## Determination of the share of Si replaced by C at which Si2Ge3 (Cm) attains a prescribed lattice parameter b

Calculations with PET-OMat-S, performed with UPET 0.3.1, are used to establish at which share of Si replaced by C the lattice parameter b of Si2Ge3 (Cm) comes to 3.670 Å within 0.030 Å. The settings open to calculation are restricted to 0, 25, 50, 75 and 100 %.

The starting point is 75 %, for which 3.511 Å is found.

This falls short of the target, but one run alone does not reveal how the value responds to the setting. A second run at 50 % gives 3.677 Å.

The deviation from the target of 3.670 Å is within the tolerance, so the search stops here, after two runs in all.

If the runs are interpolated, exactly 3.670 Å corresponds to about 51.1 %.